### Searching among crystals of space group C2/m for a given effective hole mass

Which of 11 crystals of space group C2/m reaches an effective hole mass of 2.525 mₑ, within 0.080 mₑ? To answer this, the effective hole mass is calculated with r2SCAN in VASP 6.6.1, one candidate after another.

As a starting point, the table below collects the minimum direct gap of each candidate, as obtained in earlier calculations.

```
candidate    minimum direct gap (eV)
In2CoAg3O6                     1.373
Hf2N2O                         2.694
Sc2O3                          4.471
AlGa2N3                        1.483
Li2ScAsS4                      2.089
Li2ScSbS4                      1.604
TiSiO4                         3.159
Li2ScBiS4                      2.113
Zn2Pb3Te4Se                    0.608
TaGaO4                         4.915
NaPSe2                         0.877
```

Earlier results for crystals of space group C2/m show that those with a larger minimum direct gap mostly have a larger effective hole mass, and this trend guides the choice of candidates.

1. The search begins with TiSiO4, whose effective hole mass comes out as 1.927 mₑ.
2. The result lies below the target, so the next candidate should have a larger minimum direct gap. This is Sc2O3, whose minimum direct gap is 4.471 eV, and it yields 2.471 mₑ.

The search concludes with Sc2O3, which reaches 2.471 mₑ and so meets the target of 2.525 mₑ after two runs.